### Finding the strain along [11-20] under uniaxial stress that gives Sb2TeSe2 (R-3m) a chosen transverse strain

At which strain along [11-20] under uniaxial stress does the transverse strain of Sb2TeSe2 (R-3m) reach 0.7 %, within 0.1 %? Calculations with rVV10 in VASP answer this. Runs are possible at -2, -1, +1 and +2 %, and not at any setting in between.

The result of the first run, at +2 %, is −0.7 %. Here the value is too low, and a crystal that is stretched in one direction usually shrinks across it. This points to +1 % as the next setting, which yields −0.3 %. Moving on in the same direction, the next run at −2 % gives 0.7 %. Since this falls within the tolerance, the search is complete after three runs.

The following table records each of these runs in sequence, from the first to the last.

```
strain (%)  transverse strain (%)
2                            −0.7
1                            −0.3
−2                            0.7
```